The question is at which shear strain between [010] and [100] the mean nearest-neighbour distance of CsRbGa6 (Cm) reaches 2.816 Å, within 0.001 Å. Calculations with PBEsol in GPAW answer it. Calculations are available only at 0, +1.8, +3.6 and +5.4 %, so the answer must be chosen from these settings.

Starting at +5.4 % gives 2.798 Å. The value from the first run, made at a limiting setting, falls below the target. The search therefore continues on the only side left, where +3.6 % gives 2.805 Å. From a linear estimate based on the last two runs, the target should lie near +0.8 %. The run at 0 %, the nearest available setting, gives 2.816 Å. With this result inside the tolerance, the search stops.